Determination of the thickness of a film with (110) faces yielding a specified ionisation energy for InSb (zinc blende)

For InSb (zinc blende), the thickness of a film with (110) faces that brings the ionisation energy to 4.892 eV within 0.010 eV was sought through calculations with HSE06 in VASP. Relaxation of the crystal structures had been carried out with LDA before these calculations. Results can be obtained at 4.6, 6.8, 9.1 and 11.4 Å, and at no other settings.

A first run was made at 9.1 Å and gave 4.920 eV. As the value was too high and the direction of change was not yet known, a second run was made at 4.6 Å. It gave 5.160 eV. As the value moved away from the target, the next run was placed at 11.4 Å, on the other side. It gave 4.887 eV. The target of 4.892 eV was thus met within the tolerance, and no further runs were made.